## Searching among crystals of space group P-3m1 that contain sulfur for a given density

To find a density of 6.250 g/cm³, within 0.090 g/cm³, among 10 crystals of space group P-3m1 that contain sulfur, we calculate the density of single candidates in turn, with PET-MAD-S 1.6 in UPET 0.3.1.

We start from the mean atomic mass of the candidates, known in advance and given in the following table.

| candidate | mean atomic mass (u) |
|---|---|
| Sb3Se2S | 93 |
| GeSn2S3 | 68 |
| MgPb2S3 | 89 |
| CdPb2S3 | 104 |
| K3NaS2O8 | 24 |
| ZnPb2S3 | 96 |
| Zn3Se2S | 64 |
| Ge2SnS3 | 60 |
| Ge2PbS3 | 75 |
| Ga3Te2S | 83 |

Earlier results for crystals of space group P-3m1 that contain sulfur show that those with a higher mean atomic mass mostly have a higher density. We use this to guide the choice. First we calculate K3NaS2O8 and find 2.734 g/cm³. The result is below the target. We therefore try MgPb2S3, with a higher mean atomic mass of 89 u, and obtain 6.276 g/cm³. The search is finished, since this crystal comes close enough to 6.250 g/cm³. It took two runs.